Which biaxial strain in the (001) plane brings the band gap of GaB2N3 (Imm2) to its target value

At what biaxial strain in the (001) plane does the band gap of GaB2N3 (Imm2) come to 2.672 eV, within 0.020 eV? To answer this, we ran calculations with PBEsol in VASP 6.6.1 at a sequence of settings. Our runs are restricted to -1.6, -0.8, 0, +0.8 and +1.6 %, which means any answer must come from among these points.

We began at 0 % and obtained 2.781 eV.

That was higher than wanted, but one run could not show which way to go, so we probed at −0.8 % as well and found 2.683 eV. The result matches the target of 2.672 eV within the tolerance, and with two runs made the search was finished.